Finding the uniaxial strain along z that gives Ir (fcc) a chosen pressure

Using r2SCAN in the unnamed code, I searched for the uniaxial strain along z at which Ir (fcc) has a pressure of 1.6 GPa, with a tolerance of 0.5 GPa. Because the available runs cover just -3, -2.5, -2, -1.5, -1 and -0.5 %, the question can only be answered to the resolution of these settings.

The first run, at -3 %, gives 12.6 GPa. It is known that stretching a crystal lowers the pressure in it. As the result up to this point was too high, this pointed towards -2 %, which gave 8.1 GPa. The last two runs, joined by a straight line, point to about -0.56 %. At -0.5 %, the closest setting to that, the value is 1.9 GPa. Since this is within the tolerance, the search stopped at this point, having taken three runs.